**How the mean nearest-neighbour distance of LaAl3Au (I4mm) responds to pressure**

We seek the pressure for which the mean nearest-neighbour distance of LaAl3Au (I4mm) equals 2.6437 Å within 0.0020 Å. The calculations are done with PBEsol using VASP 6.6.1. Only the settings 0, 1.5, 3 and 6 GPa were available for the runs.

We begin at 0 GPa. The result is 2.6564 Å. The result so far is too high. It is known that pressure usually brings the atoms closer together. The next run therefore uses 1.5 GPa. It gives 2.6447 Å. The tolerance is met, and the search stops after two runs.